Our question: at what biaxial strain in the (10-10) plane does the mean nearest-neighbour distance of Al2PN (P3m1) reach 2.0381 Å, within 0.0010 Å? We answer it with PBE calculations in Quantum ESPRESSO. The answer must come from the settings we can actually run. Those are -2.25, -1.5, -0.75 and 0 %, and only those.

The first run is at -2.25 %. It gives 2.0134 Å.

Physics tells us that stretching a crystal usually moves its atoms apart. The value is too low, so we step to -0.75 %. The result is 2.0300 Å.

Draw a straight line through the last two runs. It reaches the target at about -0.02 %. The nearest available setting is 0 %. It gives 2.0384 Å.

That is within the tolerance, so the search ends.

For reference, the next table repeats each run from the text above, in the sequence in which the runs were carried out.

| strain (%) | mean nearest-neighbour distance (Å) |
|---|---|
| -2.25 | 2.0134 |
| -0.75 | 2.0300 |
| 0 | 2.0384 |